## Pressure as a means of fixing the magnetocrystalline anisotropy per volume of CoPd (R-3m)

Aim: to find the pressure at which the magnetocrystalline anisotropy per volume of CoPd (R-3m) reaches 1.63 MJ/m³, within 0.01 MJ/m³. Method: LDA calculations in GPAW 26.7.0. Structural relaxation preceded these calculations and was done with PBEsol. The protocol allows calculations at 0, 3, 6, 9 and 12 GPa and at no intermediate or further settings.

Run 1, at 0 GPa, gives 1.76 MJ/m³. The first run used an end setting of the range and its result was too high, so only settings on one side remain. The next is 6 GPa, which gives 1.63 MJ/m³. This is within the tolerance, and the search ends.